### Choosing the biaxial strain in the (110) plane for a desired band gap in C (diamond)

Using r2SCAN as run in GPAW, calculations are performed for C (diamond) at several values of the biaxial strain in the (110) plane until its band gap lies within 0.02 eV of 4.28 eV. Only the settings 0, +1, +2 and +3 % are available for the runs.

The first calculation, at 0 %, gives 4.35 eV. The search began at one of the two extreme settings, and the value obtained there was too high. This leaves only the settings on a single side as options, and +2 % was run next. It gave 4.12 eV. By a linear estimate from the two most recent runs, the target lies at about +0.6 %. The calculation at the nearest available setting, +1 %, gives 4.23 eV. The search ends without a setting that meets the target of 4.28 eV. It lies between the results of 0 % and +1 %, two neighbouring settings, and neither is close enough. The nearer one is +1 %, which gives 4.23 eV. Joining the two results by a straight line, one would expect to reach the target at about +0.6 %.